Which of 14 crystals of three elements has a maximum zone-centre phonon frequency without LO shift of 955 cm⁻¹, within 30 cm⁻¹? We calculate the maximum zone-centre phonon frequency without LO shift for one candidate at a time. Each run uses PET-OMat-S in UPET.

Previous calculations provide the mean nearest-neighbour distance for all candidates. They are listed in the following table.

```
candidate           mean nearest-neighbour distance (Å)
HgPb2Se3 (Immm)                                   2.970
Cu2Hg2N (P4/mmm)                                  2.262
Na2LiSn (P6_3/mmc)                                3.115
HfNb3N4 (R-3m)                                    2.225
MgCdS2 (R3m)                                      2.494
Si5Sn3C4 (P3m1)                                   2.066
ZrGe2O6 (C222)                                    1.776
MgZn3O4 (P3m1)                                    2.000
Sr2LuIn (Heusler)                                 3.594
Sc3In2N5 (I4/mmm)                                 2.251
CuAuCl2 (P3m1)                                    2.299
FeNiF4 (Cmmm)                                     2.038
SnPbTe2 (R-3m)                                    3.231
Mn2Fe2Co (C2/m)                                   2.417
```

For crystals of three elements, earlier results link two properties. A larger mean nearest-neighbour distance mostly comes with a lower maximum zone-centre phonon frequency without LO shift. We pick candidates with this in mind.

The first calculation is for HgPb2Se3. It gives 132 cm⁻¹. Too low. We move to a smaller mean nearest-neighbour distance and choose ZrGe2O6 (1.776 Å). The result is 960 cm⁻¹. The result is close enough to the target. This crystal is the answer.